**Adjustment of the pressure to reach a chosen volume per atom for ScGaN2 (P3m1)**

At what pressure does the volume per atom of ScGaN2 (P3m1) reach 12.08 Å³, to within 0.02 Å³? This is answered with a series of LDA calculations in CP2K. No intermediate settings are available, as runs are limited to 0, 1.5, 3 and 6 GPa.

At 0 GPa, the initial run yields 12.51 Å³.

At this point the result is too high. It is known that pressure lowers the volume per atom, so the search moves to 1.5 GPa, obtaining 12.40 Å³.

The last two runs, joined by a straight line, point to about 5.9 GPa. Running at the nearest available setting, 6 GPa, gives 12.08 Å³.

That is within the tolerance of the target value, and no further runs are needed.